**TaBiSe4 (P-6m2): setting the density by biaxial strain in the (0001) plane**

This section looks for the biaxial strain in the (0001) plane that brings the density of TaBiSe4 (P-6m2) to 8.45 g/cm³ within 0.03 g/cm³. Each run is a PBE+D3(BJ) calculation in VASP 6.6.1. The available settings are -3, -1.5, 0, +1.5 and +3 %. Nothing in between can be computed.

At 0 %, our first calculation gives 8.08 g/cm³. It helps to remember that stretching a crystal usually lowers its density. Our value is too low, so -3 % is the next setting on the right side, and it gives 8.44 g/cm³. This value is close enough to the target, and we stop after two runs.